## Searching crystals that contain aluminium for a desired minimum direct gap

Our target is a minimum direct gap of 3.76 eV, within 0.10 eV, among 11 crystals that contain aluminium. Candidates are calculated one at a time with MS2 in VASP. Structural relaxation was carried out separately, with PBEsol, ahead of these calculations.

The mean atomic mass is already known for every candidate and is listed below.

```
candidate,mean atomic mass (u)
Al5SbAs4 (R3m),55.6
La2AlBiO6 (I4/m),61.0
AlAgO2 (P6_3/mmc),41.7
AlGaIn6As8 (Pm),86.6
AlIn2SbAs2 (P3m1),88.0
AlGa4InN6 (P3m1),42.1
AlGaInP3 (P3m1),50.7
Al2SbP (P3m1),51.7
InAlSb2 (R3m),96.3
AlGaO3 (R3c),28.9
AlGa3As3P (Pm),61.5
```

For crystals that contain aluminium, earlier results indicate that the minimum direct gap is mostly smaller where the mean atomic mass is higher. We rely on this when choosing candidates.

1. We begin with AlGa3As3P, whose minimum direct gap comes out at 1.52 eV.
2. Being below the target, this calls for a candidate with a lower mean atomic mass. AlGaO3, at 28.9 u, gives 4.28 eV.
3. A straight line through the last two results puts the target at a mean atomic mass of about 35.0 u. Of the candidates left, AlAgO2 comes nearest, with 41.7 u, and it gives 2.89 eV.

At this point the search ends without a match. Going by the results so far and the rule that guided the search, the crystal we are looking for should have a mean atomic mass between 28.9 u and 41.7 u, yet none of the untried candidates falls in that range. The closest we came was AlGaO3, with 4.28 eV.